Question: at which biaxial strain in the (001) plane does the mean nearest-neighbour distance of MnIn2O4 (spinel) reach 2.129 Å, within 0.001 Å? We answer it with calculations using PBE in Quantum ESPRESSO 7.5. The available settings are -1.5, -0.75, 0, +0.75 and +1.5 %. There are no runs at any other setting.

First run, at 0 %: 2.127 Å. The value so far is too low. Since stretching a crystal usually moves its atoms apart, the next setting to try is +1.5 %, on the side that this points to. It gives 2.132 Å. A linear estimate from the last two runs gives about +0.60 %. The closest available setting is +0.75 %, and it gives 2.129 Å. This lies within the tolerance of the target, and the search is done.

Here are all the runs from above, in the order they were done.

| strain (%) | mean nearest-neighbour distance (Å) |
|---|---|
| 0 | 2.127 |
| 1.5 | 2.132 |
| 0.75 | 2.129 |